This search concerns PtS2 (CdI2 type): which biaxial strain in the (10-10) plane gives an in-plane stress of -1.943 GPa, within 0.300 GPa? Each run is an optB88-vdW calculation in CP2K 2026.2. Only the settings -3, -1.5, +1.5 and +3 % are available, so the search is limited to these values.

The first run, at +1.5 %, gives 1.581 GPa.

Because more stretching needs more tensile stress and the current value is too high, the next setting to try is -1.5 %. This yields -1.758 GPa. This meets the target of -1.943 GPa within the tolerance. The search is complete.